**Picking one of the carbon-doped crystals by its maximum gap near the Fermi level**

Which of these 11 carbon-doped crystals has a maximum gap near the Fermi level of 1.73 eV, within 0.07 eV? To find out, I calculate the maximum gap near the Fermi level for one candidate at a time with LDA in GPAW. For reference, these are the changes in volume per atom of the candidates, known from earlier calculations:

| candidate | crystal structure | defect | change in volume (%) |
|---|---|---|---|
| Al3As2P | Imm2 | C-doped, cell of 30 atoms | -3.63 |
| Ge3N4 | P31c | C-doped, cell of 28 atoms | 0.71 |
| Si5GeN8 | Pm | C-doped, cell of 42 atoms | 0.95 |
| GaAlAs2 | P-4m2 | C-doped, cell of 32 atoms | -3.92 |
| Si3N4 | I-43d | C-doped, cell of 28 atoms | 1.16 |
| Ge5SnN8 | R-3m | C-doped, cell of 28 atoms | 0.88 |
| GaN | zinc blende | C-doped, cell of 32 atoms | 0.66 |
| AlBAs2 | R3m | C-doped, cell of 28 atoms | -4.96 |
| Al4AsP3 | Amm2 | C-doped, −1.2% biaxial strain in the (001) plane, cell of 32 atoms | -2.80 |
| MgGeN2 | Pna2_1 | C-doped, cell of 32 atoms | 1.04 |
| Si9Ge3N16 | P1 | C-doped, cell of 28 atoms | 1.50 |

What helps here is that, for carbon-doped crystals, earlier results show a larger change in volume per atom mostly going with a larger maximum gap near the Fermi level. I picked candidates on that basis. The first candidate was C-doped Si3N4, with a maximum gap near the Fermi level of 2.52 eV. The value is too high, so the next choice was C-doped Al4AsP3, whose change in volume per atom is smaller at -2.80 %. It came out at 1.25 eV. The value is too low, so the next choice was C-doped GaN, whose change in volume per atom is larger at 0.66 %. It came out at 1.72 eV. That matches the target of 1.73 eV within the tolerance, so this is the crystal I was looking for. It took three runs to find it.